## Searching crystals that contain oxygen for a wanted refractive index at 589 nm with excitons

Here we search 15 crystals that contain oxygen for a refractive index at 589 nm with excitons of 2.69. The tolerance is 0.03. We calculate one candidate after the other with G0W0+BSE in VASP. Before these calculations, the structures had been relaxed with PBEsol. For each candidate we already know the mean atomic mass. The table lists it.

| candidate | mean atomic mass (u) |
|---|---|
| Ba2HfTiO6 (Fm-3m) | 60 |
| Na2GaH4ClO4 (P4/nmm) | 18 |
| LiGaO2 (R-3m) | 27 |
| Si3GeO8 (Cmmm) | 24 |
| ScCrO3 (R3c) | 29 |
| Na2ScH4ClO4 (P4/nmm) | 16 |
| Li3AlGa2O6 (C2/m) | 24 |
| ZrSnPb2O6 (Pmm2) | 72 |
| Y2O3 (P-3m1) | 45 |
| MgO (rock salt) | 20 |
| Ba2ZrTiO6 (Fm-3m) | 51 |
| Na2AlH4ClO4 (P4/nmm) | 15 |
| MgAlGaO4 (Imma) | 26 |
| Mg2GeO4 (spinel) | 26 |
| Si3SnO8 (Cmmm) | 28 |

Earlier results for crystals that contain oxygen show that those with a higher mean atomic mass mostly have a higher refractive index at 589 nm with excitons. We use this to guide the choice. First up is Si3SnO8, with a refractive index at 589 nm with excitons of 1.84. That is too low. So next we pick a crystal with a higher mean atomic mass: Ba2HfTiO6, at 60 u. It gives 2.28. Too low. The next candidate should have a higher mean atomic mass. We choose ZrSnPb2O6, whose mean atomic mass is 72 u, and get 2.68. It meets the target within the tolerance. We have found our crystal.